Tuning the lattice parameter c of KLiTa2O6 (R32) through the pressure

Here the task is to find which pressure gives KLiTa2O6 (R32) a lattice parameter c of 13.601 Å, within 0.008 Å, and PBEsol calculations in VASP 6.6.1 do the work. We're limited here, because the only settings available for a run are 0, 2, 4 and 8 GPa.

Beginning at 4 GPa, the result is 13.676 Å. What we have so far is too high. Physics helps here: pressure usually shortens the lattice parameters. Following that, the next setting is 8 GPa, and it gives 13.596 Å. That result is within the tolerance, and the search ends.